We look for the biaxial strain in the (0001) plane that brings the minimum direct gap of Sc2AlInO6 (R3) to 3.24 eV, with a tolerance of 0.02 eV. Each run uses PBEsol in SIESTA 5.4.2. You can run the calculation only at 0, +0.5, +1 and +1.5 %.

A first calculation at 0 % gives 3.34 eV.

The first value is too high, and the setting behind it already lies at the edge of the range. The remaining candidates all lie on one side, and +0.5 % comes next. It yields 3.23 eV. The value is within the tolerance, and the search ends after two runs.